Runs with r2SCAN in VASP 6.6.1 are used to locate the share of Te replaced by Se at which the lattice parameter b of Cd2Pb3Te5 (C2/m) equals 6.35 Å, within 0.02 Å. Only the following settings are open for runs: 0, 20, 60, 80 and 100 %.

First run at 100 %: 6.07 Å. The starting setting was the end of the available range, and its value was too low. The search can move in one direction only. Next: 60 %, giving 6.12 Å.

Right direction, too short a step. Run at 0 %: 6.42 Å. Straight-line estimate: 14 %. Next run at the nearest available setting, 20 %. Result 6.34 Å. The target was 6.35 Å, and this result is within tolerance. Done.